This section finds the biaxial strain in the (0001) plane at which GeSn (R-3m) has a Fermi velocity of 5.19 ×10⁵ m/s, within 0.02 ×10⁵ m/s. The runs use PBE in FLEUR MaX-R8.1. The crystal structures had been relaxed with r2SCAN before these calculations. Values can be obtained at 0, +1, +2 and +3 %, but not in between.

The first run, at +1 %, gives 5.00 ×10⁵ m/s.

This is below the target. A second run, at 0 %, is needed to find the direction. It gives 5.19 ×10⁵ m/s.

This lies close enough to the target of 5.19 ×10⁵ m/s. The search stops after two runs.